The question is which of 13 crystals of space group I4/mmm has a minimum direct gap of 4.01 eV, within 0.07 eV. The minimum direct gap is calculated for one candidate at a time with r2SCAN in VASP 6.6.1.

Here are the values of volume per atom for the candidates, all from earlier calculations:

```
candidate,volume per atom (Å³)
Cd4CF4,13.6
NaAgO,17.0
BaAg2Se2,25.0
CsAgO,27.2
Cs2GeSnBr2Cl4,33.4
Ca2ZrO4,14.4
RbAgO,24.4
Pb5Te4Se,33.8
BaCu2S2,19.1
NaAgSe,31.3
SrSe2,30.9
KAgO,22.0
Ba2HfSe4,31.1
```

Among crystals of space group I4/mmm, earlier results indicate that a larger volume per atom usually goes with a smaller minimum direct gap. That trend is used to guide the search.

1. The first candidate is Cs2GeSnBr2Cl4, and its minimum direct gap comes out at 0.68 eV.
2. Being too low, this calls for a candidate with a volume per atom that is smaller. Ca2ZrO4, at 14.4 Å³, gives 3.96 eV.

That matches the target of 4.01 eV, and the search ends after two runs.